This search runs through 17 films that contain manganese one at a time, calculating the surface energy with PBEsol in GPAW 26.7.0, until one gives 2.01 J/m² within 0.10 J/m².

Earlier calculations give the mean nearest-neighbour distance of each candidate:

```
candidate	crystal structure	film	mean nearest-neighbour distance (Å)
MnCdTeSe(11-20)	R3m	8.7 Å	2.561
SrMn2As2(11-20)	P-3m1	5.9 Å	2.495
MnCoGe(11-20)	P6_3/mmc	6.0 Å	2.410
Mn2AsP(010)	Pmc2_1	11.8 Å	2.272
CsMnP(100)	P4/nmm	9.5 Å	2.616
TiVMnCo(110)	P4mm	8.2 Å	2.373
MnCdCoSi(110)	P4mm	3.9 Å	2.444
MnRh(110)	CsCl type	10.6 Å	2.546
MnNiTe2(10-10)	P-3m1	10.4 Å	2.601
MnSe(001)	rock salt	13.1 Å	2.583
MnNi2Sb(110)	Heusler	6.3 Å	2.520
MnHgTeSe(11-20)	P3m1	8.8 Å	2.546
Mn3Sn(0001)	P6_3/mmc	8.5 Å	2.522
TaMn2Al(110)	Heusler	8.4 Å	2.530
MnCoSi(010)	Pnma	3.6 Å	2.342
MnMo(010)	Cmmm	8.5 Å	2.545
Mn2AlB2(100)	Cmmm	4.3 Å	1.999
```

For films that contain manganese, earlier results link a larger mean nearest-neighbour distance to a lower surface energy in most cases. Candidates are chosen with this in mind.

For TiVMnCo(110), the first candidate, the surface energy is 2.62 J/m². Too high. A crystal with a larger mean nearest-neighbour distance is chosen, MnCdCoSi(110) (2.444 Å), and gives 1.75 J/m². Linear estimate from the last two results: a mean nearest-neighbour distance of about 2.423 Å. The closest remaining candidate is MnCoGe(11-20), at 2.410 Å. Result: 1.98 J/m². The search ends with this crystal.